# Biaxial strain in the (0001) plane required for a target mean nearest-neighbour distance in Bi2Te2Se (R-3m)

Calculations with PET-OMat-S+D3(BJ) in UPET were used to find the biaxial strain in the (0001) plane at which the mean nearest-neighbour distance of Bi2Te2Se (R-3m) came to 3.044 Å, to within 0.001 Å. Runs were available for -3, -2, -1 and 0 %, and only for these.

The first run, at -1 %, gave 3.050 Å. The value so far was too high. Because stretching a crystal usually moves its atoms apart, the next run used -3 %, which gave 3.038 Å. From the last two runs, a linear estimate placed the target near -2.0 %. Since -2 % was the closest available setting, it was used, giving 3.044 Å. With this the target of 3.044 Å was met within the tolerance, and the search stopped.